**Picking a crystal by its longitudinal speed of sound from crystals of space group R3m**

Which of 9 crystals of space group R3m has a longitudinal speed of sound of 5.41 km/s, within 0.20 km/s? We calculate the longitudinal speed of sound for one candidate at a time, with GFN1-xTB in tblite. We already have the mean atomic mass for all of them, as listed below.

| candidate | mean atomic mass (u) |
|---|---|
| Al3Ga4As7 | 63 |
| Si4GeC5 | 25 |
| AlGa2In2P5 | 55 |
| Ga4InAs5 | 77 |
| Ga5SbAs2P2 | 68 |
| Si4PbC5 | 38 |
| Si4Ge5Sn | 59 |
| Si4SnC5 | 29 |
| Al3GaSbAs3 | 62 |

Earlier results show a rule for crystals of space group R3m: if the mean atomic mass is higher, the longitudinal speed of sound is mostly lower. The choice follows this rule. Candidate one is Ga5SbAs2P2, and its longitudinal speed of sound is 4.55 km/s. The result is below the target, so we move to a lower mean atomic mass. The crystal Al3Ga4As7, at 63 u, gives 4.66 km/s. Fitting a straight line to the last two points suggests a mean atomic mass of about 29 u. The candidate closest to that is Si4SnC5 (29 u): 9.34 km/s. A straight line through the last two results puts the target at a mean atomic mass of about 58 u. Of the crystals left, Si4Ge5Sn (59 u) comes nearest, and it gives 5.31 km/s. This is the crystal we were looking for.